This section determines the biaxial strain in the (010) plane at which Al2GaP3 (Cc) attains a volume per atom of 20.9 Å³, within 0.1 Å³, using PET-MAD-S 1.6+D3(BJ) calculations carried out in UPET. Calculations are available at 0, +1.2, +2.4 and +3.6 % and at no other settings.

Starting at +1.2 % gives a value of 20.5 Å³.

So far the result is too low. It is known that stretching a crystal usually gives it more volume, and this points the search toward +3.6 %. The value there is 21.2 Å³.

A linear estimate from the last two results puts the target near +2.6 %. The closest setting that can be used is +2.4 %, where the result is 20.9 Å³.

Since this falls within the tolerance, the search is complete.

Each of the runs discussed so far appears in the table that follows, arranged in order of execution.

| strain (%) | volume per atom (Å³) |
|---|---|
| 1.2 | 20.5 |
| 3.6 | 21.2 |
| 2.4 | 20.9 |